Finding the biaxial strain in the (11-20) plane at which Al2In3P5 (R3m) reaches a target density

To locate the biaxial strain in the (11-20) plane at which Al2In3P5 (R3m) attains a density of 3.958 g/cm³ within 0.008 g/cm³, we performed r2SCAN calculations in VASP at several settings. The setup permits computations at -3, -2, -1 and 0 %, and no further settings are included in the series.

The first run, at 0 %, gives 3.902 g/cm³. As the current result is too low and stretching a crystal usually lowers its density, the search continues on the side this indicates, with -1 %. That run gives 3.954 g/cm³. The target of 3.958 g/cm³ is thus met within the tolerance, which concludes the search.